The aim was a band gap of 1.370 eV for MgSnS2 (P4/nmm), within 0.020 eV, by adjusting the pressure. All runs were GLLB-SC calculations in GPAW 26.7.0. For the geometries, I used structures that had been relaxed with r2SCAN+rVV10 beforehand. The calculations can only be run at 0, 2, 4 and 6 GPa.

The first run, at 0 GPa, gave 1.447 eV. The first run used a setting at one end of the range, and its result was too high. That leaves only the settings on one side, so I tried 4 GPa next, which gave 1.270 eV. A linear estimate from the last two points puts the target at roughly 1.7 GPa, so the next run was at 2 GPa, the closest available setting, giving 1.371 eV. That falls within the tolerance, so no further runs were needed.